At which strain along [001] under uniaxial stress does the mean nearest-neighbour distance of V3Ni2 (I4/mmm) reach 2.500 Å, within 0.001 Å? Calculations with MEAM in LAMMPS are used to answer this. Calculations are available at -1, 0, +1 and +2 % and at no other settings.

We begin at 0 %, where the calculation yields 2.517 Å. With only one value, and that one above the target, the direction of the next step is not yet known. A run at +1 % is therefore added, giving 2.508 Å. A linear estimate from the last two results puts the target near +1.9 %. The closest setting that can be used is +2 %, where the result is 2.500 Å. The target of 2.500 Å is thereby met within the tolerance, after three runs in all.

For reference, the table below lists every run in the sequence in which it was made.

```
strain (%)  mean nearest-neighbour distance (Å)
0                                         2.517
1                                         2.508
2                                         2.500
```